Setting the volume per atom of Ta2Te2O9 (Fdd2) through the choice of biaxial strain in the (100) plane

Which biaxial strain in the (100) plane gives Ta2Te2O9 (Fdd2) a volume per atom of 14.006 Å³, within 0.020 Å³? Runs with PBEsol in VASP settle it. Calculations are limited to the settings 0, +0.5, +1 and +1.5 %.

The run at +0.5 % comes first and returns 13.950 Å³. So far the result is too low, and stretching a crystal usually gives it more volume. The search therefore moves to +1 % and obtains 14.074 Å³. Neither +0.5 % nor +1 %, two neighbouring settings, gives a result within the tolerance, although 14.006 Å³ lies between their results. +0.5 % comes closest with 13.950 Å³. The interpolated setting is about +0.73 %.